Calculations with MACE-MPA-0+D3(BJ) in MACE 0.3.16 are used to answer one question: at which share of Ga replaced by Al does ZnGaTlO4 (R3m) reach a volume per atom of 12.563 Å³, within 0.030 Å³? Not every setting can be computed. The runs are limited to 0, 33.3, 66.7 and 100 %.

We start at 66.7 %. The result is 12.211 Å³. That is too low. One run does not show which way to go, so a second run follows at 0 %. It gives 12.575 Å³.

This meets the target of 12.563 Å³ within the tolerance. The search took two runs. An interpolation between the runs puts the exact value of 12.563 Å³ at about 2.2 %.